### Matching of a target elastic constant C11 within a set of crystals of space group R3

The task is to identify which of 14 crystals of space group R3 has an elastic constant C11 of 69 GPa within 8 GPa. Candidates are calculated one after another with SevenNet-l3i5, using SevenNet 0.13.0.

The candidates are listed below together with their volume per atom, taken from earlier calculations.

| candidate | volume per atom (Å³) |
|---|---|
| Pt4Bi7Sb | 26.2 |
| Mg6Se5S | 26.3 |
| GeSb2O6 | 13.9 |
| TiFe2BiO6 | 12.2 |
| Sc2AlN3 | 12.7 |
| Ni6IrRuSi6Ge2 | 12.5 |
| TiAl2GaO6 | 9.6 |
| MgHgGeSnO6 | 11.9 |
| Mg5ZnSe6 | 26.5 |
| Mg2GeSnSe6 | 24.4 |
| Sc2RuBiO6 | 12.8 |
| Lu3GaO6 | 12.7 |
| Li2SnTeO6 | 10.8 |
| KNaNb2O6 | 13.4 |

Earlier results for crystals of space group R3 show that those with a larger volume per atom mostly have a lower elastic constant C11. This was used to guide the choice of candidates.

The calculation for MgHgGeSnO6, chosen as the first candidate, gives 266 GPa. A crystal with a larger volume per atom is required because the result lies above the target. Pt4Bi7Sb, with a volume per atom of 26.2 Å³, is calculated next and gives 104 GPa. This result is too high, so a crystal with a larger volume per atom is taken next: Mg5ZnSe6, with a volume per atom of 26.5 Å³. It gives 71 GPa. This is within the tolerance of the target, 69 GPa, and this crystal is therefore identified as the one sought. The search ended after three runs.